Among 17 crystals that contain titanium, one with a minimum direct gap of 2.9 eV, within 0.1 eV, was to be found. Candidates were calculated one at a time with PBE in Quantum ESPRESSO.

Earlier calculations have already provided the formation energy of every candidate. These values are listed here:

```json
[
  {"candidate": "BaTiSO2 (Pm)", "formation energy (eV/atom)": -2.54},
  {"candidate": "ZrTiO4 (P2_1/m)", "formation energy (eV/atom)": -3.18},
  {"candidate": "Mg2Ti3O8 (P6_3mc)", "formation energy (eV/atom)": -2.94},
  {"candidate": "MgTi2ZnO6 (R3)", "formation energy (eV/atom)": -2.67},
  {"candidate": "ZrHfTi2O8 (I-4m2)", "formation energy (eV/atom)": -3.20},
  {"candidate": "Ti3NiPt2Ge3 (I-4m2)", "formation energy (eV/atom)": -0.79},
  {"candidate": "Sr2TiPbO6 (Fm-3m)", "formation energy (eV/atom)": -2.36},
  {"candidate": "BaSrTi2O6 (Fm-3m)", "formation energy (eV/atom)": -3.11},
  {"candidate": "TiSnO4 (I-4m2)", "formation energy (eV/atom)": -2.27},
  {"candidate": "TiSi3O8 (C2/m)", "formation energy (eV/atom)": -2.65},
  {"candidate": "ZrTiGe2O6 (Fm-3m)", "formation energy (eV/atom)": -1.99},
  {"candidate": "TiSi2C3 (P6_3mc)", "formation energy (eV/atom)": -0.16},
  {"candidate": "Ti2N2O (Cmc2_1)", "formation energy (eV/atom)": -1.85},
  {"candidate": "ZrTi2Pb3O9 (Pm)", "formation energy (eV/atom)": -2.37},
  {"candidate": "ScTi2AgO6 (I-42m)", "formation energy (eV/atom)": -2.55},
  {"candidate": "ZrTiPb2O6 (Fm-3m)", "formation energy (eV/atom)": -2.34},
  {"candidate": "Ca3Ti2SnO9 (Amm2)", "formation energy (eV/atom)": -2.78}
]
```

Earlier results for crystals that contain titanium show that those with a higher formation energy mostly have a smaller minimum direct gap, and this was used to guide the choice of candidates.

1. For ZrTi2Pb3O9, the first candidate, the minimum direct gap came out as 2.4 eV.
2. Too low, so the search moved to a lower formation energy, choosing Mg2Ti3O8 at -2.94 eV/atom. It gave 2.8 eV.

This agrees with the target of 2.9 eV within the tolerance, and the search was concluded with this crystal. In total, two runs were made.